Selection from sheets that contain cadmium by energy above the bulk

Which of 9 sheets that contain cadmium has an energy above the bulk of 0.584 J/m², within 0.010 J/m², is examined here with PET-MAD-S 1.6+D3(BJ) in UPET 0.3.1, the energy above the bulk being calculated for one candidate at a time. Values of the mean nearest-neighbour distance are available from earlier calculations for all candidates and are collected in the table below.

```
candidate          form  mean nearest-neighbour distance (Å)
TiCdCl6        2 layers                               2.3817
AlInCdS4   single layer                               2.3673
CdBiClO2       2 layers                               2.2177
Cd2SbPS6       2 layers                               2.2905
CaCdI4     single layer                               3.0332
CdCl2      single layer                               2.6409
CdMoTeO6   single layer                               1.8627
CdI2           4 layers                               2.9929
CdPb3O4        2 layers                               2.2836
```

For sheets that contain cadmium, it is known from earlier results that the energy above the bulk is mostly lower where the mean nearest-neighbour distance is larger. This relation served as a guide in the search. The search is begun with Cd2SbPS6, giving 0.309 J/m². The result lies below the target. Accordingly, CdMoTeO6, whose mean nearest-neighbour distance of 1.8627 Å is smaller, is calculated next and gives 0.585 J/m². This crystal meets the target within the tolerance and is thus the one being looked for.